**Selecting from crystals of space group P-3m1 that contain selenium by Young's modulus**

Among 12 crystals of space group P-3m1 that contain selenium, the aim is a Young's modulus of 109.5 GPa within 2.0 GPa. Candidates are calculated one after another with MACE-MPA-0 in MACE.

For each candidate, earlier calculations provide the volume per atom:

\begin{tabular}{lr}
\hline
candidate & volume per atom (Å³) \\
\hline
Ge3Se2S & 21.86 \\
Sn6SeS5 & 25.56 \\
VMoSe2 & 16.38 \\
Pb3SeS2 & 28.25 \\
Ni4Te3Se & 17.98 \\
MgCu2SiSe4 & 23.82 \\
La2SeO2 & 20.85 \\
Pb6SeS5 & 27.74 \\
Sn3SeS2 & 26.00 \\
SnPb2Se3 & 29.35 \\
Mg2Cd4Se3S3 & 21.24 \\
Ge3SeS2 & 21.07 \\
\hline
\end{tabular}

Guiding the choice is a trend seen in earlier results for crystals of space group P-3m1 that contain selenium: a larger volume per atom mostly goes with a lower Young's modulus.

Starting with Sn3SeS2, the calculation gives 53.5 GPa. Too low. Moving to a smaller volume per atom, the next choice is VMoSe2 (16.38 Å³), which yields 109.7 GPa. This is the crystal that was looked for, and the search ends here.